The search covers 11 crystals that contain gallium, looking for a band gap of 1.075 eV give or take 0.040 eV. Each candidate is calculated in turn, with RPBE+D3 in GPAW 26.7.0. Crystal structures were relaxed with PBEsol before these calculations.

Each candidate's mean atomic mass is known beforehand. The values are as follows.

<table>
<tr><th>candidate</th><th>mean atomic mass (u)</th></tr>
<tr><td>GaAlAs2 (R3m)</td><td>61.6</td></tr>
<tr><td>GaInCu2Te4 (I-4)</td><td>102.8</td></tr>
<tr><td>GaInSb2 (P3m1)</td><td>107.0</td></tr>
<tr><td>Ga4SbAs3 (Cm)</td><td>78.2</td></tr>
<tr><td>Al3GaAs3P (Pm)</td><td>50.8</td></tr>
<tr><td>Ga2InSbN2 (Imm2)</td><td>67.3</td></tr>
<tr><td>AlGa3As3P (Pm)</td><td>61.5</td></tr>
<tr><td>Al2Ga2SbAsP2 (C2)</td><td>56.5</td></tr>
<tr><td>AlGa2Sb3 (I-4m2)</td><td>88.6</td></tr>
<tr><td>GaIn5N6 (P3m1)</td><td>60.7</td></tr>
<tr><td>Ga4SbAsP2 (I-4)</td><td>67.2</td></tr>
</table>

For crystals that contain gallium, earlier results link a higher mean atomic mass with a smaller band gap in most cases. That trend steers the choice of candidate.

GaAlAs2 is calculated first and gives 0.982 eV. That is too low, so next comes a crystal with a lower mean atomic mass: Al2Ga2SbAsP2, at 56.5 u. It gives 1.073 eV. This is the crystal that was looked for, so the search ends here.